The question here is which pressure brings the minimum optical phonon frequency of MoSi2 (I4/mmm) to 279.2 cm⁻¹, with a tolerance of 2.0 cm⁻¹. The runs were done with PET-OMAD-S in UPET. The set of possible settings is limited to 0, 3, 6 and 12 GPa.

Starting at 0 GPa, we get 274.1 cm⁻¹.

Starting from an extreme setting gave a value that is too low. That leaves settings on one side only, and the next run, with 3 GPa, gives 282.5 cm⁻¹. No setting meets the target of 279.2 cm⁻¹. The neighbouring settings 0 GPa and 3 GPa give results on either side of it, but neither falls within the tolerance. The closer one is 3 GPa, with 282.5 cm⁻¹. A straight line between the two results reaches the target at about 1.8 GPa.